The question is which strain along the line at right angles to a shortest lattice vector under uniaxial stress gives CdSn3O4 (single layer) a minimum direct gap of 2.53 eV, allowing 0.01 eV. It is settled by HSE06@PBE calculations in GPAW. Structural relaxation preceded these calculations and was done with PBEsol. Runs exist for -2, -1, 0, +1 and +2 % only.

Starting at 0 % yields 2.61 eV. Since one run cannot show the direction, a second is made at +2 % after this high value. It returns 2.68 eV. On a straight line through the previous two results the target falls at about −2.3 %. Running at −2 %, the nearest setting, gives 2.53 eV. With 2.53 eV at −2 %, the 2.53 eV target is reached after three runs.